For ZnCdTe2 (R3m), the pressure is sought at which the volume per atom comes to 31.31 Å³ within 0.08 Å³. The runs use PET-OMat-S in UPET. Calculations are available only at the following settings: 0, 0.5, 1 and 2 GPa.

The search begins at 0 GPa, with a result of 32.89 Å³. Because pressure lowers the volume per atom and the value so far is too high, 1 GPa is the setting to try next. It gives 32.07 Å³. A straight line through the last two runs reaches the target at about 1.93 GPa. The nearest available setting, 2 GPa, gives 31.35 Å³. The result meets the target of 31.31 Å³ within the tolerance, so no further run is needed. The search took three runs.